A search is made among 9 crystals of two elements for a maximum atomic spin moment of 1.0 μB, within 0.1 μB. One candidate at a time is calculated, with LDA in FLEUR. Structures were relaxed beforehand with PBE+D3(BJ), not with the method used here.

Known density of states near the Fermi level of the candidates, from previous calculations:

```
candidate          DOS within 0.2 eV of the Fermi level (states/eV per atom)
CoS (P4/nmm)                                                           1.108
CuCl2 (R-3m)                                                           1.899
TiCl3 (R-3)                                                            0.674
RuS2 (CdI2 type)                                                       1.262
VCl3 (R-3)                                                             0.961
MnS (P4/nmm)                                                           0.880
VSe2 (R3m)                                                             0.940
FeSe2 (P6_3/mmc)                                                       0.713
FeSe2 (CdI2 type)                                                      1.075
```

The choice was guided by earlier results for crystals of two elements: where the density of states near the Fermi level is higher, the maximum atomic spin moment is mostly smaller.

RuS2 is calculated first. Its maximum atomic spin moment comes out as 0.0 μB.

The value lies below the target. A lower density of states near the Fermi level is therefore sought, and FeSe2 (P6_3/mmc), at 0.713 states/eV per atom, gives 1.6 μB.

A straight line through the last two points meets the target at a density of states near the Fermi level of about 0.919 states/eV per atom. VSe2 is taken as nearest, at 0.940 states/eV per atom, and gives 0.3 μB.

Linear estimate: a density of states near the Fermi level of about 0.818 states/eV per atom. Nearest remaining candidate: MnS, at 0.880 states/eV per atom. Result: 1.0 μB.

The crystal sought has been found.